For HfVN2 (P-6m2), the mean nearest-neighbour distance is to be brought to 1.9921 Å, within 0.0040 Å, by choosing the thickness of a film with (11-20) faces. Calculations with PET-OMAD-S in UPET 0.3.1 at different settings settle the question. Here the available settings are 4.5, 5.9, 7.4 and 8.9 Å, and results exist for no others.

The search opens with a run at 7.4 Å, which gives 2.0192 Å. That lies above the target. To learn which way to move, we add a run at 4.5 Å, which gives 1.9500 Å. Because the target is enclosed by the runs at 4.5 Å and 7.4 Å, we try 5.9 Å between them and find 1.9896 Å. This meets the target of 1.9921 Å within the tolerance, which ends the search.